**Determination of the strain along [001] under uniaxial stress that sets the transverse strain of Mg7PbTe2Se6 (Amm2)**

The task is to find the strain along [001] under uniaxial stress at which the transverse strain of Mg7PbTe2Se6 (Amm2) reaches -1.063 %, within 0.100 %. This is determined by calculations with PET-MAD-S 1.6 in UPET 0.3.1. Settings other than -2.4, -1.2, +1.2 and +2.4 % cannot be run.

Run 1 at +1.2 % gives -0.518 %. So far the value is too high. It is known that a crystal that is stretched in one direction usually shrinks across it. The next setting is therefore +2.4 %, which gives -1.004 %. The deviation from the target is within the tolerance, which ends the search.